### Tuning the ionisation energy of Si3Ge (Fmm2) by thickness of a hydrogen-capped film with (100) faces

At what thickness of a hydrogen-capped film with (100) faces does Si3Ge (Fmm2) have an ionisation energy of 4.80 eV, within 0.03 eV? Calculations with PBEsol in GPAW 26.7.0 answer this. Runs exist for 5.8, 7.8, 9.7 and 11.7 Å only.

The first run, at 5.8 Å, gives 5.07 eV.

Too high a value at the very first setting, which lies at one end of the range, leaves settings on one side only. Of these, 9.7 Å is tried next and gives 4.61 eV.

The runs at 5.8 Å and 9.7 Å enclose the target. The next one, at 7.8 Å, returns 4.78 eV.

That result meets the target of 4.80 eV within the tolerance, so no further runs are needed.